At which biaxial strain in the (001) plane does LuAl3 (Cu3Au type) reach a density of 5.847 g/cm³, within 0.010 g/cm³? This is answered with PBE calculations in Quantum ESPRESSO. Only the settings -1, 0, +1 and +2 % are available for calculation.

The search starts at 0 %, which gives 5.764 g/cm³. The search has so far given a value that is too low. We used the fact that stretching a crystal usually lowers its density to choose the next setting. That setting is -1 %. The result is 5.850 g/cm³. The deviation from 5.847 g/cm³ is within the tolerance. In total, the search took two runs.